Which of 10 crystals of space group Fm-3m has a refractive index of 2.145, within 0.020, is determined by calculating the refractive index for one candidate at a time with PBE in VASP. The band gap of each candidate is known from earlier calculations and is listed below.

| candidate | band gap (eV) |
|---|---|
| Ba2YTaO6 | 3.378 |
| Ag2SiF6 | 2.373 |
| K2HfCl6 | 4.101 |
| CsRbCd2F6 | 3.191 |
| Rb2HfCl6 | 4.170 |
| Li6CdCl8 | 4.184 |
| K2TaSbO6 | 2.244 |
| K2NaAlF6 | 6.850 |
| Cs2HfCl6 | 4.239 |
| Ba2CaMoO6 | 2.107 |

For crystals of space group Fm-3m, earlier results indicate that the refractive index is mostly lower where the band gap is larger. Candidates are chosen accordingly.

The search starts with K2NaAlF6, which gives 1.402.

As the last value lies below the target, Ba2YTaO6, with a smaller band gap of 3.378 eV, follows. It yields 2.146.

This is the crystal that was looked for. The search is concluded after two runs.